**On the choice of thickness of a film with (100) faces that gives NbAs2 (C2/m) a desired surface energy**

This section follows a search for the thickness of a film with (100) faces that gives NbAs2 (C2/m) a surface energy of 1.768 J/m², within 0.001 J/m², the surface energy being calculated with LDA in VASP. Only the settings 4, 8.1, 12.1 and 16.2 Å are open to calculation, which means that the value in question has to be located within this fixed set.

The search opens with a run at 4 Å, which gives 1.361 J/m². The search began at an end of the available settings, where the result proved too low. With every remaining option on the opposite side, the natural next step was 8.1 Å, and it produced 1.722 J/m². The last step went the right way but not far enough, so the next run goes further, to 12.1 Å. It gives 1.766 J/m². Since the last step moved towards the target without reaching it, the setting is carried on to 16.2 Å, which yields 1.768 J/m². With this value inside the tolerance, the search comes to an end.

The table below summarises the full sequence of runs just described, from the first to the last.

\begin{tabular}{lr}
\hline
thickness (Å) & surface energy (J/m²) \\
\hline
4 & 1.361 \\
8.1 & 1.722 \\
12.1 & 1.766 \\
16.2 & 1.768 \\
\hline
\end{tabular}